**A wanted band gap among crystals of four elements**

Goal: a band gap of 2.34 eV, with a tolerance of 0.10 eV. Candidates: 11 crystals of four elements. Method: PBE in GPAW 26.7.0, one crystal per run. For each candidate, earlier calculations have already given the formation energy:

```
candidate	formation energy (eV/atom)
Sr2HfSnO6 (P4/m)	-2.763
BaSn2PbO6 (Pmm2)	-1.758
ZnAg2SnO4 (C2/m)	-1.013
Hg2Sn2Te3Se (P4/mmm)	-0.182
TiMo2SnS8 (C2/m)	-0.674
Nb2Mo2Se3S3 (Pm)	-0.798
CaZrGa2Pb2 (Amm2)	-0.243
HfTi2VO8 (Cm)	-2.915
K2Pb2CS (P3m1)	0.225
Sr2LaRuO6 (R-3)	-2.351
Sr2ZrSi2O8 (P4bm)	-2.982
```

Among crystals of four elements, those with a higher formation energy mostly have a smaller band gap, according to earlier results. The choice follows that.

The first candidate is TiMo2SnS8. Its band gap comes out as 0.00 eV.

The last result is below the target, so the search moves to a lower formation energy. Sr2HfSnO6, with -2.763 eV/atom, gives 3.34 eV.

A straight line through the last two results puts the target at a formation energy of about -2.138 eV/atom. Closest among those left is Sr2LaRuO6 (-2.351 eV/atom), which gives 0.42 eV.

In total, three runs were made. Following the rule that guided the search, the results point to a formation energy between -2.763 eV/atom and -2.351 eV/atom. No untried candidate has a formation energy there. The closest one was Sr2HfSnO6, at 3.34 eV. This ends the search without a match.